# Which value of the pressure brings Ba2SiO4 (Pnma) to the wanted mean nearest-neighbour distance

My goal was a mean nearest-neighbour distance of 1.900 Å for Ba2SiO4 (Pnma), within 0.002 Å, by adjusting the pressure. I did the calculations in LAMMPS 22 Jul 2025 at the rigid-ion Morse level. Runs are possible only at 0, 2, 4 and 8 GPa.

I began with 0 GPa, which gave 1.908 Å. The value so far was too high. Since pressure usually brings the atoms closer together, I knew which side to go to, and the next run at 2 GPa gave 1.900 Å. That falls within the tolerance, so I did not need further runs. It took two runs in all.